At which strain along [001] under uniaxial stress does the volume per atom of Si8GeSn3 (Cm) come to 25.924 Å³, within 0.010 Å³? Calculations with GFN1-xTB in tblite are used to answer this. The available settings were limited to -2.25, -1.5, -0.75 and 0 %.

Starting at 0 %, the calculation gives 26.175 Å³. It is known that stretching a crystal usually gives it more volume. With the current value too high, this points to −0.75 %, and the result there is 26.100 Å³.

The last two runs, joined by a straight line, point to about −2.51 %. The run is made at −2.25 %, the nearest available setting, with a result of 25.929 Å³. That result lies close enough to 25.924 Å³, so no further run is needed.